To find the pressure at which the lattice parameter c of LuMn4Al8 (I4/mmm) comes to 4.797 Å within 0.004 Å, we ran PBEsol calculations in VASP 6.6.1. The possible settings were 0, 2, 4 and 8 GPa, and runs were restricted to these.

A first run was made at 0 GPa and gave 4.876 Å. Because pressure usually shortens the lattice parameters and the last result was too high, the next setting followed directly: 4 GPa. Its run gave 4.833 Å. Drawing a straight line through the last two results put the target near 7.3 GPa. The closest setting we could use was 8 GPa. It gave 4.795 Å. It lay within the tolerance, and the search stopped there.